# Search among crystals of four elements for a target volume per atom

Among 14 crystals of four elements, we looked for a volume per atom of 16.058 Å³ to within 0.600 Å³, calculating one candidate at a time with PBE in CP2K. Each candidate's mean atomic mass was available before the search:

```
candidate           mean atomic mass (u)
ZrTi2MoSi4 (Pmm2)                   49.4
Ti3Nb3Al2C4 (P3m1)                  43.7
AlInB10As12 (Cm)                    47.9
CoPdPt2Si4 (Pm)                     83.5
Hf2Te2H3F (Fmmm)                    79.3
MgHfCu2O4 (P-3m1)                   49.2
Al2Ga3Sb4As (Imm2)                  82.5
Y2ScTaO7 (Cmmm)                     46.9
Sr3ZrTiO7 (I4mm)                    42.8
HfTiCo4Ge4 (Cmmm)                   75.3
In4SbAsP2 (I-42m)                   89.7
K2TaNbO6 (Fm-3m)                    44.8
Li2NbOsO6 (R3)                      39.3
WSiGe2O8 (P3)                       40.4
```

Earlier results had shown that, for crystals of four elements, the mean atomic mass and volume per atom mostly rise together, a higher mean atomic mass going with a larger volume per atom. This informed the choice. First calculated was Sr3ZrTiO7, with a volume per atom of 14.459 Å³. Since the result was too low, we chose Y2ScTaO7, with a higher mean atomic mass (46.9 u). Its result was 13.156 Å³. Y2ScTaO7 did not follow the rule of thumb: its result lay further from the target. The mean atomic mass was not all that mattered, so we kept going. Since the result was too low, we chose ZrTi2MoSi4, with a higher mean atomic mass (49.4 u). Its result was 15.831 Å³. It was within the tolerance, so this crystal was the one sought and the search stopped.